This search goes through 13 crystals of two elements until one reaches a density of 4.997 g/cm³ within 0.500 g/cm³. Calculations use LDA in VASP 6.6.1, one candidate at a time.

The mean atomic mass is available for each candidate beforehand:

```
candidate	structure	mean atomic mass (u)
RhGe	P2_13	87.77
CdSe	P6_3mc	95.69
MgSi	P4/mmm	26.20
NaB	rock salt	16.90
GaN	wurtzite	41.87
PdTc	P4/mmm	101.71
MgF2	C2/m	20.77
CdAu	WC type	154.69
LuN	rock salt	94.49
CuPd	R-3m	84.98
PtGe	Pnma	133.86
ZnS	P3m1	48.72
Na2Cl	R-3m	27.14
```

In earlier results for crystals of two elements, the density is mostly higher where the mean atomic mass is higher. The search relies on this within these crystals.

The search begins with NaB, whose density is 1.593 g/cm³.

That is too low, so a crystal with a higher mean atomic mass comes next: GaN, with a mean atomic mass of 41.87 u. It gives 6.257 g/cm³.

The last two results, on a straight line, reach the target at a mean atomic mass of about 35.12 u. We take Na2Cl (27.14 u), the nearest remaining, and get 1.699 g/cm³.

The search ends here without a match. The results so far and the search rule put the wanted crystal at a mean atomic mass between 27.14 u and 41.87 u, but none of the untried candidates falls in that range. The closest result was that of GaN, at 6.257 g/cm³.